**Screening crystals that contain nitrogen for a chosen mean nearest-neighbour distance**

The question in this part is which of 9 crystals that contain nitrogen has a mean nearest-neighbour distance of 2.271 Å, within 0.010 Å, where the mean nearest-neighbour distance is calculated for one candidate at a time with PET-MAD-S 1.6 in UPET 0.3.1.

The table below lists the known mean atomic mass of all the candidates.

```
candidate,mean atomic mass (u)
HfNb2Mo3N6 (P3m1),61.3
Al2BN3 (P6_3mc),17.8
Ga3InN4 (P-4m2),47.5
Zr2HfN3 (P2/m),67.2
Nb3VC2N2 (P-6m2),47.7
Al5InP2N4 (P3m1),30.6
Ti5C2N3 (C2/m),30.5
Al2In4As3N3 (Cm),65.0
Ga3InN4 (Pm),47.5
```

For crystals that contain nitrogen, earlier results indicate that a higher mean atomic mass usually goes together with a larger mean nearest-neighbour distance. This helped in deciding which candidate to try.

The search begins with Al2In4As3N3, for which the calculation gives 2.172 Å. Since the result is too low, I chose a crystal with a higher mean atomic mass next, namely Zr2HfN3 (67.2 u), and it gives 2.270 Å. This is close enough to the target of 2.271 Å, so this crystal is the one that was sought, found after two runs.